Target: a lattice parameter a of 4.233 Å ± 0.006 Å for Zn3CdTe3Se (P3m1). Setting varied: pressure. Method: PBEsol in the unnamed code. Runs are available only at 0, 1.5, 3 and 4.5 GPa.

A first calculation at 0 GPa yields 4.273 Å. Because pressure usually shortens the lattice parameters, a value that is too high calls for a move toward 3 GPa. That run gives 4.191 Å. A straight line through the last two runs reaches the target at about 1.5 GPa. The nearest available setting, 1.5 GPa, gives 4.230 Å. This is within the tolerance, and the search ends.